At which biaxial strain in the (11-20) plane does the minimum direct gap of Zn2In2CdO6 (R3m) come to 0.377 eV, within 0.002 eV? Calculations with PBEsol, run in VASP, are used to settle this. Runs are possible only at the following settings: -1.6, -0.8, 0, +0.8 and +1.6 %.

The search begins at +1.6 %, where the calculation gives 0.250 eV. With the starting setting at the edge of what is available and its result below the target, the search can only proceed in one direction. It moves to 0 %, where the calculation returns 0.361 eV. The direction of the last step was right but its size was too small, so -1.6 % is tried next and gives 0.382 eV. With the target enclosed by the runs at -1.6 % and 0 %, a setting in between, -0.8 %, is chosen next. It gives 0.370 eV. The settings -1.6 % and -0.8 % are neighbours among those available, and the target of 0.377 eV lies between their results, yet neither result falls within the tolerance. The closest is -1.6 %, with 0.382 eV. A straight line between the two results reaches the target at about -1.27 %.